To find which of 13 crystals of space group I-4 has a band gap of 3.514 eV, within 0.200 eV, we run HSE06@PBE calculations in GPAW 26.7.0 on one candidate at a time. The structures used here come from an earlier relaxation with PBEsol, a different method.

This table lists the known mean atomic mass of each candidate.

\begin{tabular}{lr}
\hline
candidate & mean atomic mass (u) \\
\hline
ZrSnS4 & 56.4 \\
Zn4SnO5 & 46.0 \\
Li2GePbTe4 & 100.5 \\
Zr2HfGeO8 & 46.8 \\
MgAg2SiO4 & 41.5 \\
LiLaTe2O8 & 44.1 \\
Li2GePbSe4 & 76.2 \\
Mg2SiSnN4 & 31.4 \\
Li2GePbS4 & 52.7 \\
ZnSO4 & 26.9 \\
Ga4SbAsP2 & 67.2 \\
MgZnCd2S4 & 55.3 \\
Al5As4P & 46.6 \\
\hline
\end{tabular}

Earlier results for crystals of space group I-4 show that those with a higher mean atomic mass mostly have a smaller band gap. We use this to guide the choice. We start with Ga4SbAsP2. Its band gap comes out as 1.439 eV. Since the value is too low, the next candidate has a lower mean atomic mass: Zn4SnO5 with 46.0 u, giving 1.719 eV. That is too low, so the next crystal should have a lower mean atomic mass: ZnSO4, with 26.9 u. It gives 6.658 eV. From the last two results, a linear estimate gives a mean atomic mass of about 39.1 u. We take MgAg2SiO4, the nearest remaining crystal at 41.5 u, and get 2.252 eV. The last two results give a linear estimate of about 37.3 u for the mean atomic mass. Of the remaining crystals, Mg2SiSnN4, at 31.4 u, is nearest, and it gives 3.382 eV. That is close enough to the target of 3.514 eV, so this crystal is the answer.